Calculations with PBEsol in VASP are used to determine the biaxial strain in the (0001) plane at which ZrTa4W3C8 (R3m) reaches a mean nearest-neighbour distance of 2.186 Å, allowing a deviation of 0.001 Å. Calculations are available only at -2.4, -1.6, -0.8 and 0 %, so the answer can be given only in terms of these settings.

The search begins at 0 %, where the calculation yields 2.199 Å. The present value is too high. Given that stretching a crystal usually moves its atoms apart, the appropriate step is towards -1.6 %, and the run at that setting returned 2.186 Å. No further calculation is required, as this result already lies within the tolerance.